**Finding the right strain along [100] under uniaxial stress for a target density of PbBr2 (Pnma)**

We want to find the strain along [100] under uniaxial stress at which PbBr2 (Pnma) has a density of 5.659 g/cm³, to within 0.006 g/cm³. The calculations use r2SCAN+rVV10 in VASP. Keep in mind that the runs are limited to -2, -1, 0, +1 and +2 %.

At 0 %, the first result is 5.688 g/cm³. The current value is too high. From physics, stretching a crystal usually lowers its density, so the search moves on to +1 %. The result is 5.656 g/cm³.

This lands close enough to 5.659 g/cm³, and we stop. An interpolation between the runs puts the exact 5.659 g/cm³ at about +0.91 %.